To find the pressure at which Zn6Te2Se3S (P3m1) attains a lattice parameter a of 4.120 Å, within 0.008 Å, we performed a series of PET-OMat-S calculations with UPET 0.3.1. Since runs are possible only at 0, 1.5, 3 and 4.5 GPa, the answer is restricted to these values.

At 0 GPa, the initial run gives 4.135 Å. It is known that pressure usually shortens the lattice parameters. As the current result was too high, this pointed to 3 GPa as the next setting, and the run there gave 4.063 Å.

Since the target falls between the values obtained at 0 GPa and 3 GPa, we chose 1.5 GPa, which lies between them, and obtained 4.097 Å. The target of 4.120 Å falls between the results obtained at 0 GPa and 1.5 GPa, which are neighbours among the available settings. Neither result is within the tolerance, however, and the search therefore found no setting. The closest is 0 GPa, which gave 4.135 Å, while linear interpolation puts the crossing at about 0.6 GPa.

The runs described above are summarized in the following table in the sequence in which they were made.

\begin{tabular}{lr}
\hline
pressure (GPa) & a (Å) \\
\hline
0 & 4.135 \\
3 & 4.063 \\
1.5 & 4.097 \\
\hline
\end{tabular}